The task is to identify which of 9 crystals with the wurtzite structure has a lattice parameter c of 5.3636 Å within 0.0800 Å. Candidates are calculated one after another with vdW-DF-cx, using SIESTA. The candidates are listed below together with their mean atomic masses, which are known in advance.

\begin{tabular}{lr}
\hline
candidate & mean atomic mass (u) \\
\hline
PtGe & 133.9 \\
GaSb & 95.7 \\
CuSe & 71.3 \\
InP & 72.9 \\
LiBr & 43.4 \\
LiCl & 21.2 \\
ZnO & 40.7 \\
BP & 20.9 \\
LiI & 66.9 \\
\hline
\end{tabular}

Candidates were chosen with reference to earlier results for crystals with the wurtzite structure, which show that a higher mean atomic mass mostly goes with a larger lattice parameter c.

A first calculation is performed for LiI and yields a lattice parameter c of 7.4214 Å.

This result is too high, so a crystal with a lower mean atomic mass is taken next: BP, with a mean atomic mass of 20.9 u. It gives 5.3309 Å.

This crystal is thus the one sought, and no further candidates were calculated. In total, two runs were made.